# Adjusting the strain along [0001] under uniaxial stress to obtain the required c-axis Drude plasma energy in Y2C (R-3m)

The question addressed here is which strain along [0001] under uniaxial stress gives Y2C (R-3m) a c-axis Drude plasma energy of 1.421 eV, to within 0.006 eV. Runs are carried out with r2SCAN in the unnamed code. Calculations can be run only at the following settings: -3, -1.5, 0 and +3 %.

Starting at 0 % yields 1.400 eV. The value is too low. With only one point there is no indication of direction, so a second run follows at -1.5 %, giving 1.383 eV.

The last two points, joined by a straight line, meet the target at around +1.9 %. Taking the nearest available setting, +3 %, the result is 1.432 eV. The search ends without a match. Settings 0 % and +3 % are neighbours, and their results bracket the target of 1.421 eV, yet both fall outside the tolerance. Of the two, +3 % comes closest, with 1.432 eV, and linear interpolation puts the target at roughly +2.0 %.